## Biaxial strain in the (001) plane required for a target maximum zone-centre phonon frequency without LO shift in K2TaNbO6 (Pm)

We want to find the biaxial strain in the (001) plane that brings the maximum zone-centre phonon frequency without LO shift of K2TaNbO6 (Pm) to 797 cm⁻¹, within 2 cm⁻¹. The maximum zone-centre phonon frequency without LO shift is calculated with PET-MAD-S 1.6, using UPET 0.3.1. The available settings are limited to -2.25, -1.5, -0.75 and 0 %, and no runs are possible between or beyond them.

A first run at 0 % gives 771 cm⁻¹.
The starting setting sat at the edge of what is available, and the value it produced is too low. That leaves only settings on one side. Running −1.5 % next gives 797 cm⁻¹.
The value falls within the tolerance of the target, which completes the search in two runs.